**Screening crystals that contain sulfur for a target band gap**

The task is to find, among 11 crystals that contain sulfur, one with a band gap of 0.4 eV, within 0.1 eV. Candidates are calculated one after another with HSE03 in VASP. All calculations start from structures previously relaxed with PBE. The following table lists the candidates together with their known mean atomic mass.

\begin{tabular}{lr}
\hline
candidate & mean atomic mass (u) \\
\hline
Pb5TeS4 (R-3m) & 129.18 \\
Hg2SeS (P3m1) & 128.05 \\
In2CuAgS4 (I-4) & 66.16 \\
ReTeS (F-43m) & 115.29 \\
SnPbSeS (R3m) & 109.24 \\
AsPS4 (I-4) & 39.02 \\
Mg2Cd2SeS3 (Cmmm) & 56.07 \\
CdPb3Te3S (Pmm2) & 143.61 \\
MnSO4 (Cmcm) & 25.17 \\
GePb3S4 (P4/mmm) & 102.81 \\
InPS4 (I-4) & 45.67 \\
\hline
\end{tabular}

We can use a trend from earlier results for crystals that contain sulfur: those with a higher mean atomic mass mostly show a smaller band gap. GePb3S4 is the first candidate. Its result is 0.6 eV. The value is too high. SnPbSeS, whose mean atomic mass is higher at 109.24 u, comes next and gives 0.3 eV. With this result inside the tolerance, the search stops here, after two runs.